To find the biaxial strain in the (10-10) plane at which PtS2 (CdI2 type) has an in-plane stress of −3.887 GPa (within 0.300 GPa), I ran rVV10 calculations in VASP. We can run the calculations at -3, -1.5, +1.5 and +3 % and at no other setting.

The first run, at +1.5 %, gives 1.599 GPa. So far the value is too high. The next setting follows from the fact that more stretching needs more tensile stress, which points to −1.5 %. Its result is −1.835 GPa. Linearly, the last two runs point to about −3.3 %. The nearest setting is −3 %, and the calculation there gives −3.837 GPa. The value is acceptably close to −3.887 GPa, so no further runs are needed.

Here are all the runs described above, in the order they were made:

| strain (%) | in-plane stress (GPa) |
|---|---|
| 1.5 | 1.599 |
| −1.5 | −1.835 |
| −3 | −3.837 |